This part asks at which strain along [11-20] under uniaxial stress the mean nearest-neighbour distance of ZnS (P6_3mc) comes to 2.3336 Å, with a tolerance of 0.0007 Å. To answer this, calculations were run with HSE06 in VASP. Calculations can only be carried out at the following settings: -3, -1.5, 0, +1.5 and +3 %.

The search starts at 0 %, where the result is 2.3466 Å.

Because stretching a crystal usually moves its atoms apart, and the value at this point is too high, it makes sense to move to -1.5 %. This run gave 2.3376 Å.

The last step went the right way but not far enough, so the next run goes further, to -3 %. This gives 2.3340 Å.

This result is close enough to the target of 2.3336 Å, and the search stops after three runs.

All of these runs are collected in the following table, in the order they were carried out.

\begin{tabular}{lr}
\hline
strain (\%) & mean nearest-neighbour distance (Å) \\
\hline
0 & 2.3466 \\
-1.5 & 2.3376 \\
-3 & 2.3340 \\
\hline
\end{tabular}